# Choosing the thickness of a film with (010) faces for a set density of states near the Fermi level in Ta2NbCN2 (Amm2)

The task is to find the thickness of a film with (010) faces at which Ta2NbCN2 (Amm2) has a density of states near the Fermi level of 0.49 states/eV per atom, within 0.03 states/eV per atom. The calculations use LDA in SIESTA 5.4.2. The crystal structures used here were relaxed beforehand with PBE. Results can be obtained at 4.6, 9.2, 13.8 and 18.5 Å only.

The first run, at 18.5 Å, gives 0.39 states/eV per atom. The first run used an end setting. Its result is too low. So the remaining candidates all lie on one side. The run at 13.8 Å comes next. It yields 0.41 states/eV per atom. The result is still short of the target, though it moved the right way. The next run, at 4.6 Å, gives 0.98 states/eV per atom. The results at 4.6 Å and 13.8 Å lie on either side of the target. The run at 9.2 Å lies between them and gives 0.50 states/eV per atom. The run at 9.2 Å gives 0.50 states/eV per atom, which meets the target. The search took four runs.

The table lists each run described above, in order.

```
thickness (Å)  DOS within 0.2 eV of the Fermi level (states/eV per atom)
18.5                                                                0.39
13.8                                                                0.41
4.6                                                                 0.98
9.2                                                                 0.50
```